Among 10 films with (100) faces, one with a surface energy of 1.283 J/m² within 0.050 J/m² is sought. Each candidate is calculated separately using PET-OMAD-S+D3(BJ) in UPET 0.3.1.

From earlier calculations, the mean nearest-neighbour distance of each candidate is known. The values are given in the following table.

```json
[
  {"candidate": "Sr2MgB2S6(100)", "crystal structure": "C2/m", "film": "4.8 Å", "mean nearest-neighbour distance (Å)": 2.077},
  {"candidate": "AlB2N3(100)", "crystal structure": "I-4m2", "film": "6.8 Å", "mean nearest-neighbour distance (Å)": 1.583},
  {"candidate": "AlGa2P3(100)", "crystal structure": "I-4m2", "film": "5.8 Å", "mean nearest-neighbour distance (Å)": 2.323},
  {"candidate": "Al3In2As5(100)", "crystal structure": "Imm2", "film": "8.3 Å", "mean nearest-neighbour distance (Å)": 2.469},
  {"candidate": "Mg3Zn2HgO6(100)", "crystal structure": "C2", "film": "14.7 Å", "mean nearest-neighbour distance (Å)": 1.955},
  {"candidate": "ScGaN2(100)", "crystal structure": "Pmn2_1", "film": "8.3 Å", "mean nearest-neighbour distance (Å)": 1.933},
  {"candidate": "AlIn2SbAs2(100)", "crystal structure": "Imm2", "film": "8.7 Å", "mean nearest-neighbour distance (Å)": 2.563},
  {"candidate": "ZnCdF4(100)", "crystal structure": "Cmmm", "film": "13.9 Å", "mean nearest-neighbour distance (Å)": 2.043},
  {"candidate": "GaAlSb2(100)", "crystal structure": "P-4m2", "film": "10.9 Å", "mean nearest-neighbour distance (Å)": 2.622},
  {"candidate": "Sc2GeTe2Se2(100)", "crystal structure": "Imm2", "film": "8.4 Å", "mean nearest-neighbour distance (Å)": 2.645}
]
```

The choice was guided by earlier results for films with (100) faces, in which a larger mean nearest-neighbour distance mostly comes with a lower surface energy. The first candidate is AlB2N3(100), with a surface energy of 2.636 J/m². The result is too high, so a crystal with a larger mean nearest-neighbour distance is chosen next: AlGa2P3(100), with 2.323 Å. It gives 1.258 J/m². This crystal is therefore the one that was looked for.